Calculations with MACE-MPA-0 in MACE 0.3.16 were made to find at which pressure the lattice parameter a of MgZnO2 (P3m1) would come to 3.25 Å, with a tolerance of 0.01 Å. No settings other than 0, 5, 10 and 15 GPa could be used for the runs.

The value obtained in the first run, at 0 GPa, was 3.29 Å. So far the result had been too high. It is known that pressure usually shortens the lattice parameters. The search therefore moved to 10 GPa, and this gave 3.23 Å. By a linear estimate through the last two points, the target lay at about 6.7 GPa. At 5 GPa, the nearest setting that could be used, the result was 3.25 Å. With this value inside the tolerance, the search was complete after three runs.